The question is which strain along [100] under uniaxial stress brings the band gap of GeSnO4 (Cmmm) to 0.49 eV, within 0.01 eV. It is answered by WC calculations carried out with Quantum ESPRESSO 7.5. Before the calculations, the structures were relaxed using PBE. Runs are available at 0, +0.5, +1 and +1.5 % and at no intermediate or further settings.

The first run, at 0 %, gives 0.52 eV.

The first run used a setting at one end of the available range, and the result was too high. Only settings on one side are therefore left, and +0.5 % was run next. It gave 0.49 eV. This meets the target within the tolerance. The search stops here, with two runs made in total.